Selection of a crystal with a target shear modulus from crystals of the NiAs type

To find which of 8 crystals of the NiAs type has a shear modulus of 39.3 GPa within 6.0 GPa, calculations with PBEsol in CP2K 2026.2 were carried out candidate by candidate. Earlier calculations have provided the mean nearest-neighbour distance for each candidate. These values are given below.

```
candidate  mean nearest-neighbour distance (Å)
HfN                                     2.2476
WN                                      2.1711
RhTe                                    2.7448
PtSb                                    2.7715
AlN                                     2.0481
TaC                                     2.2612
PtAs                                    2.6318
GeTe                                    3.0179
```

Earlier results for crystals of the NiAs type show that those with a larger mean nearest-neighbour distance mostly have a lower shear modulus. This relation was used to guide the choice of candidates.

The first candidate is WN, whose shear modulus was calculated as 251.2 GPa. A crystal with a larger mean nearest-neighbour distance was needed after this high value, and GeTe, at 3.0179 Å, was calculated, giving 29.3 GPa. As the value fell short of the target, PtSb, whose mean nearest-neighbour distance is smaller at 2.7715 Å, was calculated next and gave 37.6 GPa. This crystal is thus the one that was looked for, and no further candidates were calculated.